At which share of Al replaced by Ga does the density of AlP (zinc blende) come to 3.31 g/cm³, within 0.09 g/cm³? Calculations with PET-OMAD-S+D3(BJ), run in UPET, are used to find out. The settings open to calculation are limited to 0, 25, 50, 75 and 100 %.

At 25 %, the first calculation gives 2.87 g/cm³.

This lies below the target. To establish the direction, a second run is carried out at 0 %, which gives 2.41 g/cm³.

On a linear estimate from the two latest runs, the target lies near 49 %. The nearest setting is 50 %, giving 3.33 g/cm³.

As this is within the tolerance around the target, the search ends.